The aim is to find the biaxial strain in the (111) plane at which the volume per atom of ZnCu (CsCl type) reaches 12.40 Å³, within 0.03 Å³. Calculations with WC in GPAW 26.7.0 answer this. Only the settings -1.5, -0.75, 0, +0.75 and +1.5 % are accessible in the calculations.

The initial setting is -1.5 %. It gives 12.13 Å³.

The value obtained so far was too low. It is known that stretching a crystal usually gives it more volume. The next run therefore used -0.75 %, on the side this points to. It gave 12.27 Å³.

The last two runs suggest, by a linear estimate, a setting of about -0.05 %. The closest available one is 0 %. It gives 12.39 Å³.

The result meets the target of 12.40 Å³ within the tolerance. No further run is needed, and the search ends after three runs.